Choosing the pressure at which TiNbCl6 (Fm-3m) attains a required density

For TiNbCl6 (Fm-3m), which pressure gives a density of 2.765 g/cm³, within 0.008 g/cm³? We answer this with calculations in VASP, using PBEsol. Calculations can be run only at the following settings: 0, 1, 2 and 4 GPa.

The search starts at 0 GPa. The result there is 2.716 g/cm³.
As things stand the result is too low. We know that pressure raises the density, and this points towards 1 GPa. That setting gives 2.761 g/cm³.
This is within the tolerance of the target, and the search is complete.